### Screening crystals that contain tungsten for a target mean nearest-neighbour distance

Here we search 8 crystals that contain tungsten for a mean nearest-neighbour distance of 2.699 Å, allowing 0.020 Å either way. Every calculation is an AM05 run in VASP 6.6.1, made for one candidate before moving on.

We start from the following table, which gives the known mean atomic mass of each candidate.

| candidate | mean atomic mass (u) |
|---|---|
| HfWN2 (Cm) | 97.59 |
| Nb4WC2N3 (P-6m2) | 62.15 |
| TaRuWMo (F-43m) | 140.45 |
| TaRe2WP4 (Amm2) | 107.64 |
| HfW2N3 (P-3m1) | 98.03 |
| AlGaW2S8 (Cm) | 60.07 |
| RhIrW2 (Pmma) | 165.70 |
| Sr2ZnWO6 (Fm-3m) | 52.05 |

In earlier results for crystals that contain tungsten, those with a higher mean atomic mass have mostly had a larger mean nearest-neighbour distance, so we choose candidates with this in mind.

The search opens with Nb4WC2N3, which gives 2.202 Å.

Too low, so a higher mean atomic mass is wanted. We take TaRuWMo (140.45 u), which yields 2.712 Å.

This crystal is therefore the one we wanted, found after two runs.